Among 14 crystals that contain indium, the task is to find a crystal whose formation energy is -0.784 eV/atom to within 0.050 eV/atom. The formation energy is calculated with PET-OMat-S, in UPET 0.3.1, candidate by candidate.

Earlier calculations give the following mean nearest-neighbour distance for each candidate.

| candidate | mean nearest-neighbour distance (Å) |
|---|---|
| AlInAsP (Pm) | 2.4682 |
| InAsTeS2 (Imm2) | 2.4835 |
| In3Au (Pm-3n) | 2.9930 |
| Al2In5Sb2P5 (R3m) | 2.5345 |
| AlInP2 (P3m1) | 2.4299 |
| NbInNi2 (P4/mmm) | 2.6677 |
| Sc3AlInN5 (Cm) | 2.1513 |
| In3Sb2N (P3m1) | 2.5330 |
| AlInAsP (Pmn2_1) | 2.4486 |
| YAlInN3 (Imm2) | 2.1914 |
| In2AuSb2 (C2/c) | 2.9030 |
| MgIn2Si2 (P4mm) | 2.7137 |
| InNi2Au (P4/mmm) | 2.7119 |
| Ti2InN (P6_3/mmc) | 2.3260 |

Earlier results for crystals that contain indium show that those with a larger mean nearest-neighbour distance mostly have a higher formation energy, which guides the choice.

A first calculation, for MgIn2Si2, gives 0.358 eV/atom. That is too high. The next candidate has a smaller mean nearest-neighbour distance: YAlInN3 (2.1914 Å), which gives -0.758 eV/atom. The search ends with this crystal, which meets the target after two runs.